Screening of films that contain sulfur for a target ionisation energy

Target: an ionisation energy of 5.049 eV, within 0.090 eV, among 14 films that contain sulfur. Each candidate is calculated in turn with HSE06@PBE in GPAW. Structures were relaxed beforehand with PBEsol, not with the method used here.

The candidates and their band gap, taken from earlier calculations:

| candidate | crystal structure | film | band gap (eV) |
|---|---|---|---|
| ZnCd2SeS2(010) | Imm2 | 12.2 Å | 2.385 |
| PbSO3(010) | P2_1/m | 5.3 Å | 4.392 |
| PbS(001) | rock salt | 8.8 Å | 1.404 |
| Pb2P2S7(001) | C2 | 14.6 Å | 2.556 |
| MgZn2HgS4(11-20) | P3m1 | 5.9 Å | 3.231 |
| BaPbS2(11-20) | R-3m | 6.5 Å | 1.243 |
| CdHgS2(11-20) | R3m | 4.1 Å | 2.486 |
| MgZn2CdS4(11-20) | P3m1 | 5.9 Å | 3.619 |
| Pb3TeSeS(11-20) | P3m1 | 8.7 Å | 1.617 |
| CdZnS2(11-20) | – | 8 Å, S at the surface | 3.212 |
| AgBi2S3Br(010) | P2_1/m | 10.0 Å | 2.044 |
| BaSeS(010) | Cc | 4.8 Å | 2.771 |
| MgZnCd2S4(11-20) | P3m1 | 6.0 Å | 3.396 |
| In2S3(0001) | R-3c | 11.7 Å | 1.694 |

Among films that contain sulfur, a larger band gap has mostly gone with a higher ionisation energy in earlier results. The choice is guided by this.

1. A first calculation, for MgZn2CdS4(11-20), gives 6.855 eV.
2. Above target, so the next candidate has a smaller band gap: AgBi2S3Br(010) at 2.044 eV, giving 5.978 eV.
3. To bring the result down, BaPbS2(11-20) is calculated next, with a smaller band gap of 1.243 eV. It gives 3.990 eV.
4. The last two results, joined by a straight line, point to a band gap of about 1.670 eV. Nearest among those left is In2S3(0001) (1.694 eV), which gives 7.399 eV.
5. A linear estimate from the last two results places the target near a band gap of 1.383 eV. The closest remaining candidate, PbS(001) at 1.404 eV, gives 4.686 eV.
6. Linear estimate: a band gap of about 1.443 eV. Nearest remaining candidate: Pb3TeSeS(11-20), at 1.617 eV. Result: 5.093 eV.

This crystal meets the target. The search was completed in six runs.